The target is a density of 10.850 g/cm³ for Ti2TaNbRu4 (P4/mmm), with a tolerance of 0.005 g/cm³. We vary the strain along [110] under uniaxial stress and compute each setting with PET-OMAD-S in UPET 0.3.1. We restrict the calculations to the settings -2, -1, 0, +1 and +2 %, since the setup admits no others.

At 0 %, the first calculation yields 10.818 g/cm³. So far the value is too low. We know that stretching a crystal usually lowers its density. The next run therefore uses -2 % and returns 10.881 g/cm³. From a linear estimate through the last two points, the target lies at about -1.0 %. At the nearest setting, -1 %, we find 10.847 g/cm³. The result meets the target of 10.850 g/cm³ within the tolerance, so the search stops here.